The aim here is to find the strain along [0001] under uniaxial stress at which Be (hcp) has a c-axis Drude plasma energy of 4.92 eV, within 0.04 eV, using PBEsol calculations in VASP 6.6.1. The permitted settings are fixed at -2.4, -1.2, 0, +1.2 and +2.4 %, and no other values can be requested.

At 0 %, the initial run yields 4.76 eV. This is too low, and one run does not show which way to go, so a second run is made at -2.4 %. It gives 5.13 eV. Drawing a straight line through the two most recent points suggests about -1.0 %. The closest setting that can be used is -1.2 %, yielding 4.91 eV. This meets the target of 4.92 eV within the tolerance, which concludes the search.

The table below lists every run described above, in the order in which it was carried out.

```
strain (%),c-axis Drude plasma energy (eV)
0,4.76
-2.4,5.13
-1.2,4.91
```